Among 10 crystals that contain oxygen, we seek one with an electronic permittivity of 5.28 (within 0.20). Candidates are calculated singly, with r2SCAN+D3(BJ)-ATM in the unnamed plane-wave code, until one meets this.

For each candidate, the minimum direct gap is already known from previous calculations. These values are collected below.

| candidate | structure | minimum direct gap (eV) |
|---|---|---|
| BaO2 | I4/mmm | 2.704 |
| TiSnO4 | I-4m2 | 3.149 |
| SnO2 | I-42d | 2.911 |
| AlGaAu2O4 | R-3m | 2.168 |
| MgGeO3 | Cmcm | 3.762 |
| CdH2O2 | P-3m1 | 2.667 |
| TeSeO6 | R-3 | 1.690 |
| CaGaAsO | P6_3mc | 2.279 |
| AlCuO2 | P6_3/mmc | 2.817 |
| HfGeO4 | F-43m | 5.195 |

Within crystals that contain oxygen, earlier calculations suggest that a larger minimum direct gap usually comes with a lower electronic permittivity. That tendency guides which candidate is tried next.

1. Starting with BaO2, we obtain an electronic permittivity of 3.37.
2. The result is below the target. We therefore move to a smaller minimum direct gap and take TeSeO6 (1.690 eV), which gives 5.33.

That matches the target, 5.28, and the search ends here.